Looking for the biaxial strain in the (001) plane that gives FeNiN (P4/mmm) a density of 7.21 g/cm³ (within 0.01 g/cm³). Using PBE in GPAW. We can compute at 0, +0.5, +1 and +1.5 % and at no other settings.

At 0 % the value is 7.28 g/cm³. So far the value is too high. We know that stretching a crystal usually lowers its density. That points to +0.5 %, which gives 7.23 g/cm³. Right direction, not far enough. Next: +1.5 %. It gives 7.12 g/cm³. Target lies between the results at +0.5 % and +1.5 %. Next: +1 %, in between. It gives 7.17 g/cm³. There is no setting that works. +0.5 % gives a result on one side of 7.21 g/cm³, +1 % on the other. Both are outside the tolerance. We keep +0.5 %, with 7.23 g/cm³, as the closest. Between the two, a straight line reaches the target at about +0.67 %.